Finding the pressure that gives CdSe (zinc blende) a chosen lattice parameter a

This example asks at which pressure the lattice parameter a of CdSe (zinc blende) equals 5.8887 Å, to within 0.0100 Å. We answer it by calculations in LAMMPS with Stillinger-Weber. Calculations are available only at the following settings: 0, 2, 4, 6 and 8 GPa.

Our starting point is 0 GPa, which gives 6.0499 Å.

The value so far is too high. Since pressure usually shortens the lattice parameters, the next setting should lie on the side this indicates, so we try 4 GPa. It gives 5.9149 Å.

The change was in the right direction but not large enough. So we move further, to 8 GPa, which gives 5.8031 Å.

The results at 4 GPa and 8 GPa enclose the target. We therefore run at 6 GPa, in between, and get 5.8569 Å.

No available setting meets the target. The neighbouring settings 4 GPa and 6 GPa give results on either side of 5.8887 Å, yet both fall outside the tolerance. The nearest is 4 GPa, with 5.9149 Å, and linear interpolation between the two places the target at about 4.9 GPa.